# Finding the pressure that gives Li5BiO (F-43m) a chosen minimum direct gap

For Li5BiO (F-43m), the minimum direct gap should reach 1.195 eV, within 0.030 eV. The task is to find the pressure at which this happens. Each run is an r2SCAN+D4 calculation in VASP. The calculations can only be done at 0, 2, 4 and 8 GPa.

The search begins at 0 GPa. Here the result is 0.517 eV. The first result, taken at the outermost setting, was under the target. The search can only move one way from there, so 4 GPa followed, giving 0.889 eV. A linear estimate from the last two runs puts the target near 7.3 GPa. The closest setting I can use is 8 GPa. The result there is 1.185 eV. At 8 GPa, the value is 1.185 eV. This counts as a match for 1.195 eV. In total, three runs were made.

The table below lists all runs described above, in the order they were made.

| pressure (GPa) | minimum direct gap (eV) |
|---|---|
| 0 | 0.517 |
| 4 | 0.889 |
| 8 | 1.185 |